# Locating the strain along [001] under uniaxial stress that yields the required maximum zone-centre phonon frequency without LO shift in Al6SbAs3P2 (Cm)

At which strain along [001] under uniaxial stress does the maximum zone-centre phonon frequency without LO shift of Al6SbAs3P2 (Cm) come to 386 cm⁻¹, within 1 cm⁻¹? Calculations with PBE, run in the unnamed code, are used to find out. The settings open to calculation are limited to -0.8, 0, +0.8 and +1.6 %.

The search begins at 0 %, which gives 397 cm⁻¹. The value is above the target. One run alone does not indicate the direction, so a second is made at +0.8 %, giving 391 cm⁻¹.

On a linear estimate from the two latest runs, the target lies near +1.47 %. The nearest setting is +1.6 %, giving 386 cm⁻¹. This meets the target within the tolerance, so the search is complete after three runs.